**Tuning the lattice parameter a of Ba2InAuCl8 (P4mm) by pressure**

The aim is to find the pressure that brings the lattice parameter a of Ba2InAuCl8 (P4mm) to 4.97 Å, to within 0.01 Å. Calculations use PBE+D3(BJ) in VASP 6.6.1. Runs can only be done at 0, 0.5, 1 and 2 GPa.

We start at 0 GPa and obtain 5.01 Å. Next comes 1 GPa, chosen because pressure usually shortens the lattice parameters and the value so far is too high. This run gives 4.99 Å.

The linear estimate from the last two runs is about 2.00 GPa. At 2 GPa, the nearest setting available, the result is 4.97 Å. That is close enough to the target of 4.97 Å, and the search stops here.